**Minimum direct gap of ZrHfO4 (Pmmn) as a function of biaxial strain in the (001) plane**

At which biaxial strain in the (001) plane does the minimum direct gap of ZrHfO4 (Pmmn) reach 5.88 eV, within 0.02 eV? We answer this with calculations using HSE06@PBE in GPAW. All structures had first been relaxed with PBE. The properties were then calculated with another method. For this question, the set of allowed settings is fixed: 0, +0.8, +1.6 and +2.4 %.

Starting at 0 %, the calculation gives 6.23 eV. The result of the first run, made at the edge of the range of settings, was above the target. This leaves settings on one side only. Of these, +1.6 % is run next, with the result 6.06 eV.

The last step went the right way but not far enough. The next run is further on, at +2.4 %. It gives 5.88 eV. No further runs are needed, because this value is within the tolerance. In total, the search took three runs.